**Selecting from yttrium vacancies by defect formation energy**

The task is to find, among 10 yttrium vacancies, the one with a defect formation energy of 4.18 eV within 0.40 eV. Calculations with PBE in the unnamed plane-wave code treat the candidates one by one. The table below lists the outward shift of the neighbours for each candidate, taken from earlier calculations.

| candidate | crystal structure | defect | mean outward shift of neighbours (Å) |
|---|---|---|---|
| Y2O3 | Ia-3 | Y vacancy (site 1 of 2), cell of 39 atoms | 0.246 |
| Y2Si2O7 | C2/m | Y vacancy, cell of 32 atoms | 0.326 |
| Y2BiO2 | I4/mmm | Y vacancy, cell of 24 atoms | 0.129 |
| Y2ScInN4 | I4/mmm | Y vacancy, cell of 31 atoms | 0.100 |
| YMgBiSb | P4/nmm | Y vacancy, cell of 31 atoms | −0.006 |
| LaYNi2C4 | Pmm2 | Y vacancy, cell of 31 atoms | 0.145 |
| YS | rock salt | Y vacancy, cell of 31 atoms | −0.015 |
| YGa5Co | P4/mmm | Y vacancy, cell of 27 atoms | −0.134 |
| YAlO3 | R32 | Y vacancy, cell of 39 atoms | 0.185 |
| Y3ScCu4 | Im-3m | Y vacancy, cell of 31 atoms | 0.129 |

Earlier results for yttrium vacancies show that those with a larger outward shift of the neighbours mostly have a higher defect formation energy. This guides the choice of candidates.

The first result, for the Y vacancy in Y2Si2O7, is 14.36 eV. Too high. A candidate with a smaller outward shift of the neighbours follows, namely the Y vacancy in YMgBiSb at −0.006 Å, and yields 1.22 eV. A straight line through the last two results reaches the target at an outward shift of the neighbours near 0.069 Å. Nearest among those left is the Y vacancy in Y2ScInN4 (0.100 Å), with a result of 8.74 eV. The search ends without a match. The results so far and the rule that guides the search place the wanted crystal at an outward shift of the neighbours between −0.006 Å and 0.100 Å, but no untried candidate falls in that range. The closest result belongs to the Y vacancy in YMgBiSb, at 1.22 eV.